This search covers 12 crystals that contain silicon. The target is a mean nearest-neighbour distance of 1.6712 Å, within 0.0400 Å, calculated with WC in GPAW for one candidate at a time.

The table below gives the known mean atomic mass of every candidate.

```
candidate,mean atomic mass (u)
SiSn (rock salt),73.40
Si3As4 (P-43m),54.85
SiGeO4 (P6_3),27.45
Si5Ge (P-3m1),35.51
SiF3 (Fm-3m),21.27
Nb2CrSi6 (C222),45.15
SiSe2 (rutile),62.01
Mg8SiGe3 (Pm-3m),36.70
Si2GeSn (P-4m2),61.88
Si3Ge (P3m1),39.22
Si5PbN8 (F-43m),32.83
HfSi3C4 (Amm2),38.85
```

Earlier results for crystals that contain silicon show that those with a higher mean atomic mass mostly have a larger mean nearest-neighbour distance. This guides the choice of candidates.

The first candidate is Si5PbN8, whose mean nearest-neighbour distance comes out as 1.8694 Å. The result exceeds the target, so the search turns to a lower mean atomic mass. With SiGeO4, whose mean atomic mass is 27.45 u, the value is 1.6476 Å. This crystal is the one sought, and the search ends here.